So here's the problem: of 10 films that contain oxygen, which one has an ionisation energy of 4.808 eV, to within 0.100 eV? We'll compute the ionisation energy one candidate at a time, with r2SCAN in VASP.

From earlier calculations, we already know the mean nearest-neighbour distance of each candidate:

```
candidate	crystal structure	film	mean nearest-neighbour distance (Å)
PbSO3(010)	P2_1/m	8.1 Å	1.728
MnSeO3(100)	Pnma	6.0 Å	1.793
Ba2PdO3(001)	Immm	13.2 Å	2.259
ZnO(110)	rock salt	6.0 Å	2.007
Al2O3(11-20)	R3m	6.0 Å	1.772
Y2Si2O7(010)	P2_1/c	16.2 Å	1.735
ZrGeO4(010)	Cmmm	6.7 Å	1.904
BaWO4(001)	I4_1/a	6.3 Å	1.944
SiGeO4(100)	Cmmm	12.3 Å	1.766
MgO(110)	rock salt	8.8 Å	2.026
```

So for films that contain oxygen, the earlier results suggest a rule: when the mean nearest-neighbour distance is larger, the ionisation energy is mostly lower. We use that to pick candidates. Let's begin with Y2Si2O7(010). Its ionisation energy is 6.724 eV. Since that's too high, we look for a larger mean nearest-neighbour distance. For BaWO4(001) the mean nearest-neighbour distance is 1.944 Å, and the result is 7.072 eV. Against what the rule of thumb suggests, BaWO4(001) takes us further from the target, which shows the mean nearest-neighbour distance isn't the whole story. Since that's too high, we look for a larger mean nearest-neighbour distance. For MgO(110) the mean nearest-neighbour distance is 2.026 Å, and the result is 4.848 eV. That meets the target of 4.808 eV within the tolerance, so this crystal is the answer. The search took three runs.